Using VASP and HSE06, we look for the biaxial strain in its plane at which the calculated minimum direct gap of WS2 (single layer) equals 2.335 eV, allowing a deviation of 0.020 eV. The structures entering these calculations come from an earlier relaxation with PBEsol. You are limited to the settings 0, +0.75, +1.5 and +3 %, and no runs can be made at values in between.

A first run at 0 % gives a value of 2.474 eV. Since the first run already sat at an end of the range and came out too high, the search can only move the other way. +0.75 % gives 2.349 eV. The result is within the accepted tolerance, so we can stop.